The question is which strain along [0001] under uniaxial stress brings the band gap of Si3Ge3N8 (P-6) to 3.85 eV, with a tolerance of 0.02 eV. It is answered with LAK calculations in VASP 6.6.1. The crystal structures were relaxed with PBEsol before these calculations. Results can be obtained for 0, +1, +2 and +3 %, and for no setting in between or beyond.

The initial run is at 0 %. It gives 4.19 eV. The first run used the setting at one end of the range. Its value was too high. Only settings on one side are left, so +1 % is next. It gives 4.11 eV. The last step went the right way but not far enough, so the next run is at +3 %. It gives 3.86 eV. The result lies close enough to the target of 3.85 eV, so no further run is needed.